Minimum direct gap as the selection criterion among crystals of space group P3m1

Which of 12 crystals of space group P3m1 has a minimum direct gap of 1.51 eV, within 0.06 eV? To answer this, PBE calculations in FLEUR MaX-R8.1 were run for one candidate at a time.

The table below gives the known mean atomic mass of every candidate.

```
candidate  mean atomic mass (u)
GaIn2P3                   65.38
HfTiSi2C4                 41.32
LaLuY2O6                  58.77
ScAl2InN4                 33.72
ZnCdHgS3                  79.09
B3SbP2                    36.02
Mg3TeSeS                  51.92
ScInO3                    41.55
YAlInN3                   45.45
InAgPCl                   72.28
GaBP2                     35.62
MgHgS2                    72.25
```

Among crystals of space group P3m1, a higher mean atomic mass had mostly gone with a smaller minimum direct gap in earlier results. The search used this as a guide, within crystals of space group P3m1 only.

First, InAgPCl was calculated. Its minimum direct gap came out as 0.83 eV.

Since the value fell short of the target, GaIn2P3 was chosen for its lower mean atomic mass of 65.38 u. Its result was 0.43 eV.

The rule of thumb failed for GaIn2P3, whose result lay further from the target. The mean atomic mass was therefore not the whole story, and the search proceeded. Since the value fell short of the target, YAlInN3 was chosen for its lower mean atomic mass of 45.45 u. Its result was 1.86 eV.

A linear estimate from the last two results placed the target near a mean atomic mass of 50.33 u. The closest candidate left was Mg3TeSeS, at 51.92 u, which gave 1.46 eV.

This was the crystal sought, and the search for 1.51 eV ended after four runs.